The question was which of 11 crystals that contain beryllium had a minimum direct gap of 9.878 eV, within 0.300 eV. The minimum direct gap was calculated for one candidate at a time with G0W0@PBEsol in VASP. The geometries used here came from an earlier relaxation with PBEsol. For all candidates, the mean atomic mass was known beforehand:

| candidate | structure | mean atomic mass (u) |
|---|---|---|
| CaBe2P2 | P-3m1 | 24.01 |
| BeCd3Se2S2 | P3m1 | 71.04 |
| MgBe2N2 | P-3m1 | 14.07 |
| BeO | P4_2/mnm | 12.51 |
| BeTe | zinc blende | 68.31 |
| Be3CdF8 | C2/m | 24.29 |
| Be3CdSe3S | R3m | 51.05 |
| BeSO4 | I-4 | 17.51 |
| BeS | zinc blende | 20.54 |
| ZnBeS2 | P-4m2 | 34.63 |
| BeO | wurtzite | 12.51 |

The choice of candidates followed earlier results for crystals that contain beryllium, in which a higher mean atomic mass mostly came with a smaller minimum direct gap.

ZnBeS2 was calculated first. Its minimum direct gap was 4.335 eV. Too low. The search moved to a lower mean atomic mass and chose BeO (P4_2/mnm), at 12.51 u, which gave 9.986 eV. As this crystal met the target of 9.878 eV, it was taken as the result of the search.